The task is to find a crystal with a volume per atom of 23.2 Å³, within 0.5 Å³, among 11 crystals of space group I-4m2 that contain tin. The volume per atom of each candidate is computed separately with PET-OMAD-S in UPET 0.3.1.

The table lists the known mean atomic mass of every candidate.

```
candidate	mean atomic mass (u)
Si2GeSn3	80.82
SnSb2Te4	124.66
Sc2SnTe4	102.72
Ge2Sn3C	85.57
Si12Sn3C	44.07
SnAs2Te4	111.28
SnBiSbTe4	137.12
Si2Ge3Sn	65.46
Si4SnC5	29.11
Ge5Sn	80.31
SnBi2Te4	149.58
```

In earlier results for crystals of space group I-4m2 that contain tin, crystals with a higher mean atomic mass mostly have a larger volume per atom. This rule, which applies to crystals of space group I-4m2 that contain tin, directs the search.

The first run concerns Si4SnC5 and gives 11.3 Å³.

The result is below target, so a higher mean atomic mass is called for. Sc2SnTe4 has 102.72 u and comes out at 29.9 Å³.

A linear estimate based on the last two runs points to a mean atomic mass of about 76.20 u. Ge5Sn, at 80.31 u, is the nearest remaining choice and gives 24.7 Å³.

This result is too high. A crystal with a lower mean atomic mass is tried next. That is Si2Ge3Sn, with a mean atomic mass of 65.46 u. It gives 23.4 Å³.

Since this agrees with the target 23.2 Å³, the crystal sought has been found.